To find the share of Cd replaced by Be that brings the lattice parameter a of CdTe (zinc blende) to 5.83 Å (within 0.04 Å), I ran a series of PBEsol calculations in Quantum ESPRESSO. For this I'm restricted to runs at 0, 25, 75 and 100 %.

I started at 25 % and got 6.27 Å. The value is above the target, and with a single point I can't tell the direction, so I tried 0 % next, which gives 6.50 Å. The straight line through the last two results hits the target around 73 %. The closest setting is 75 %, and that gives 5.85 Å. That is within the tolerance, so I stopped there.